### Finding the biaxial strain in the (0001) plane that gives TiSi3C4 (P3m1) a chosen mean nearest-neighbour distance

The question is which biaxial strain in the (0001) plane brings the mean nearest-neighbour distance of TiSi3C4 (P3m1) to 1.9167 Å, within 0.0007 Å. Runs with PBEsol in ABINIT are used to find it. The calculations are available only at the following settings: -0.8, 0, +0.8 and +1.6 %.

At 0 %, the result is 1.9092 Å. It is known that stretching a crystal usually moves its atoms apart. With the current value too low, this fixes the side on which the next setting lies. The run at +0.8 % gave 1.9133 Å. The last two runs suggest, by a linear estimate, a setting of about +1.46 %. The closest available one is +1.6 %. It gives 1.9167 Å. The target was 1.9167 Å, and this result lies within the tolerance. The search therefore ends.